The task is to find the pressure that brings the lattice parameter a of GaInHgSe4 (Aem2) to 8.0315 Å, within 0.0060 Å, using PBEsol in VASP 6.6.1. Our options for the calculation are 0, 0.5, 1 and 2 GPa. Any answer has to be one of these.

Our first run is at 2 GPa, and it returns 7.9454 Å. With the value too low, and given that pressure usually shortens the lattice parameters, the next setting to try is 1 GPa. It gives 8.0024 Å.

Drawing a straight line through these two points, the target falls at roughly 0.49 GPa. We go to 0.5 GPa, the closest setting we can use, and get 8.0349 Å. So we are within the tolerance of the target and can stop here.